This section shows how to search a set of 11 crystals of four elements for an electronic permittivity of 6.107, within 0.090. The electronic permittivity of each candidate is calculated in turn with PBE in VASP 6.6.1.

The following table gives the band gap for every candidate. These values were obtained in earlier calculations.

```
candidate   structure  band gap (eV)
Na3LiBrCl3        R3m          4.531
Na2TaNbO6       Fm-3m          1.917
LiSn2SbO6          R3          1.443
AlIn2BO6          R32          2.079
LuBe2N2Cl       P-6m2          0.978
YScAl2O6        P-3m1          3.819
LuNbSi2O8       I-4m2          2.718
Cs2InAuBr6     I4/mmm          0.986
ZrHfCd2O6          R3          2.340
Li6BrClO2      P4/mmm          4.609
SrHfAl2O6      P4/mmm          2.137
```

Among crystals of four elements, a larger band gap has mostly gone together with a lower electronic permittivity in earlier results. This helps us decide which candidate to try next.

To begin with, we calculate Na3LiBrCl3 and find an electronic permittivity of 2.229.

This is too low, so we next choose a crystal with a smaller band gap: Cs2InAuBr6, whose band gap is 0.986 eV. It gives 4.522.

The result falls short of the target. Following the rule of thumb, we move to a smaller band gap and calculate LuBe2N2Cl, whose band gap is 0.978 eV. The result is 6.162.

Since the value lies within the tolerance, this is the crystal we set out to find. In total the search required three runs.